Screening crystals that contain oxygen by minimum direct gap

Question: which of these 15 crystals that contain oxygen reaches a minimum direct gap of 4.3 eV, within 0.2 eV? We answer it with r2SCAN+rVV10 in VASP 6.6.1, one candidate per run. The structures used here come from an earlier relaxation with r2SCAN+D3(BJ), which is another method. Below is the mean atomic mass of each candidate. These values are already known.

| candidate | structure | mean atomic mass (u) |
|---|---|---|
| H5SeC9ClO | P-1 | 14.3 |
| Hg3SO6 | P3_121 | 73.0 |
| Bi2Se2O | P4/nmm | 118.4 |
| Hg2SO4 | P2/c | 71.0 |
| CdSnO2 | P4mm | 65.8 |
| CdMoTeO6 | P-42_1m | 48.0 |
| TeH2O4 | P2_12_12_1 | 27.7 |
| Hg2MoO4 | P2_1/c | 80.2 |
| Si3GeO8 | I-42m | 23.7 |
| Mg3H4O5 | P-3m1 | 13.1 |
| ZnCdH4O4 | P2/m | 24.6 |
| SbPO4 | P2_1/m | 36.1 |
| H2SeO4 | P2_12_12_1 | 20.7 |
| TiSb2O6F2 | P-3m1 | 38.7 |
| MgSn3O4 | I4mm | 55.6 |

For crystals that contain oxygen, earlier results show that a higher mean atomic mass mostly goes with a smaller minimum direct gap. We use this to pick the next candidate.

The first candidate is MgSn3O4. The calculation gives 1.9 eV. The value is below the target. So the next crystal should have a lower mean atomic mass. Mg3H4O5 has 13.1 u, and it gives 4.8 eV. From the last two points, a straight line suggests a mean atomic mass near 20.4 u. We take H2SeO4, which has 20.7 u. The result is 4.3 eV. This matches the target of 4.3 eV. The search ends here.